The band gap of NaNO3 (R-3c) is to be brought to 2.94 eV, with a tolerance of 0.01 eV, by varying the biaxial strain in the (0001) plane. All values are obtained from PBEsol calculations in VASP. It is assumed that runs are possible at -2.4, -1.2, 0, +1.2 and +2.4 % and at no other settings.

A starting value of 3.00 eV is obtained at 0 %. The value exceeds the target, but one run does not show which way to go. A further run at -2.4 % is made, and 2.94 eV is obtained. This is within the tolerance, and the search is ended.